Among 11 crystals that contain tin, which has an elastic constant C11 of 135.6 GPa, within 5.0 GPa? We calculate the elastic constant C11 for one candidate after another with r2SCAN+rVV10 in the unnamed code.

The table lists the volume per atom of every candidate, taken from earlier calculations.

```
candidate  structure  volume per atom (Å³)
TiSnSeS3        P3m1                22.022
SnTe       rock salt                31.706
SnPb2I6        P-3m1                41.769
Sn3I5Br         P3m1                39.647
SnSb2O6           R3                14.513
SnSeS           P3m1                24.680
NbSnS4         P-3m1                21.251
Sn3TeSeS        P3m1                27.654
BaSnO2          P4mm                18.009
HfAl2SnO6     P4/mmm                 9.952
Ca3SnO         Pm-3m                22.096
```

Earlier results for crystals that contain tin show that those with a larger volume per atom mostly have a lower elastic constant C11. This guides the choice of the next candidate.

A first calculation, for NbSnS4, yields an elastic constant C11 of 151.0 GPa.

The value exceeds the target, so the choice moves to a larger volume per atom. Ca3SnO (22.096 Å³) gives 125.1 GPa.

This is too low, so a crystal with a smaller volume per atom is tried next: TiSnSeS3, whose volume per atom is 22.022 Å³. It gives 138.1 GPa.

This is the required crystal. The search took three runs.